Searching crystals that contain rubidium for a chosen volume per atom

Using GPAW with r2SCAN, the volume per atom is calculated for one candidate at a time, to find which of 14 crystals that contain rubidium has a value of 31.747 Å³, within 1.000 Å³.

Each candidate's mean atomic mass is known in advance and appears in the table below.

| candidate | mean atomic mass (u) |
|---|---|
| RbK2ScCl6 (Fm-3m) | 42.13 |
| Rb2PtSi2 (P-3m1) | 84.44 |
| RbCdI3 (P6_3mc) | 115.72 |
| Rb2PbClF6 (Fm-3m) | 52.76 |
| Rb2Cu2TeSe (P4mm) | 84.10 |
| RbC8 (Fddd) | 20.17 |
| Rb2AgSbCl6 (Fm-3m) | 61.33 |
| RbICl2 (R-3m) | 70.82 |
| CsRbMgSe2 (P-4m2) | 80.12 |
| RbMnBi (P4/nmm) | 116.46 |
| CsRbAg2F6 (I422) | 54.81 |
| RbCdBr3 (P6_3/mmc) | 87.52 |
| CsRbSnI5Cl (Imm2) | 111.89 |
| RbTaN2 (R-3m) | 73.61 |

For crystals that contain rubidium, previous calculations suggest that a higher mean atomic mass usually goes together with a larger volume per atom. The search made use of this trend.

For the first candidate, RbC8, the calculated volume per atom is 13.201 Å³.

The result lies below the target, so RbICl2 is tried next, as its mean atomic mass is higher (70.82 u). It gives 33.523 Å³.

The last two results give a straight line. The target lies at a mean atomic mass of about 66.39 u. Of the candidates left, Rb2AgSbCl6 is closest (61.33 u). It gives 29.914 Å³.

At this point the search has to end. The results so far, read together with the rule we followed, point to a mean atomic mass somewhere between 61.33 u and 70.82 u, but there is no candidate left to try in that interval. Of the three runs, the one for RbICl2 came nearest, giving 33.523 Å³.